### Locating a specified effective hole mass among crystals of space group P3m1

The search covers 11 crystals of space group P3m1. Target: an effective hole mass of 0.670 mₑ, tolerance 0.050 mₑ. Each candidate is calculated separately with LDA in GPAW. The crystal structures were relaxed beforehand with a different method, r2SCAN. Known minimum direct gaps of the candidates, from earlier calculations, are as follows.

| candidate | minimum direct gap (eV) |
|---|---|
| AlBP2 | 0.893 |
| AlGeP | 0.975 |
| Ga3AlN4 | 2.434 |
| MgZnSeS | 1.599 |
| ZrSi5C6 | 0.960 |
| Si4SnC5 | 2.315 |
| Si3SnO8 | 3.152 |
| HfTi2SiC4 | 0.955 |
| ZnPb3Se2S2 | 1.513 |
| HfSi3O8 | 4.433 |
| ZnCdSeS | 0.539 |

Guide for crystals of space group P3m1: a larger minimum direct gap mostly means a larger effective hole mass, according to earlier results.

The first candidate is ZnPb3Se2S2, with an effective hole mass of 0.607 mₑ. The last value is too low. Moving to a larger minimum direct gap, the next candidate is MgZnSeS, with 1.599 eV. It gives 0.385 mₑ. The result for MgZnSeS moved away from the target, contrary to the rule of thumb. The minimum direct gap is therefore not the only factor. The search continues. Since the value falls short of the target, Si4SnC5 is chosen next for its larger minimum direct gap of 2.315 eV. Result: 0.612 mₑ. A straight line through the last two results places the target at a minimum direct gap of about 2.498 eV. Of the remaining candidates, Ga3AlN4 is nearest, at 2.434 eV, and gives 0.637 mₑ. The target of 0.670 mₑ is met by this crystal, and the search stops here.